**Identifying which of the crystals with the wurtzite structure meets a set density**

This search looked for a crystal among 9 crystals with the wurtzite structure whose density was 6.059 g/cm³ to within 0.100 g/cm³. Each candidate was calculated separately with vdW-DF3-opt1 in Quantum ESPRESSO 7.5. For each candidate, the mean atomic mass was known beforehand:

| candidate | mean atomic mass (u) |
|---|---|
| InN | 64.4 |
| SiGe | 50.4 |
| SiC | 20.0 |
| ZnTe | 96.5 |
| BP | 20.9 |
| AlAs | 51.0 |
| ZnSe | 72.2 |
| HgSe | 139.8 |
| BAs | 42.9 |

For crystals with the wurtzite structure, earlier results indicated that density mostly rose with mean atomic mass, with a higher mean atomic mass giving a higher density. Candidates were chosen accordingly.

For the first candidate, ZnSe, the calculated density was 5.395 g/cm³.

The value was too low. The search moved to a higher mean atomic mass with ZnTe (96.5 u), which gave 5.686 g/cm³.

The last two results, joined by a straight line, suggested a mean atomic mass of about 127.6 u. The next run was therefore for HgSe, at 139.8 u, and gave 7.891 g/cm³.

The search ended without a match. Based on the results so far and the rule that guided the search, the wanted crystal was expected to have a mean atomic mass between 96.5 u and 139.8 u, but none of the untried candidates fell in that range. The closest result was that of ZnTe, at 5.686 g/cm³.